Selecting among crystals of space group R-3m by volume per atom

We seek, among 14 crystals of space group R-3m, a crystal whose volume per atom equals 31.6 Å³ to within 0.7 Å³, calculating the volume per atom of each candidate in turn with MACE 0.3.16 using MACE-MPA-0. Listed below is the known mean atomic mass of each candidate crystal.

| candidate | mean atomic mass (u) |
|---|---|
| MgPd4O8 | 44.46 |
| TiCrN2 | 31.97 |
| GaIn4N5 | 59.90 |
| Sc3S2 | 39.80 |
| Mg4ZnO5 | 24.26 |
| Hf3Ta5C8 | 96.02 |
| CsIrS2 | 97.31 |
| Sn8Sb4Br3Cl | 106.99 |
| Ti4NbN5 | 35.44 |
| NaNbN2 | 35.98 |
| Al4InN5 | 29.28 |
| CoNiGe4 | 68.02 |
| Ce2AsP | 96.53 |
| CoAg | 83.40 |

The choice of candidates was guided by earlier results for crystals of space group R-3m, in which a higher mean atomic mass is mostly accompanied by a larger volume per atom.

The first calculation, for Mg4ZnO5, returns 9.8 Å³. Too low a result leads next to Sn8Sb4Br3Cl, whose mean atomic mass of 106.99 u is higher, and the calculation gives 31.7 Å³. This value matches the target of 31.6 Å³ within the tolerance, so this crystal is the one sought.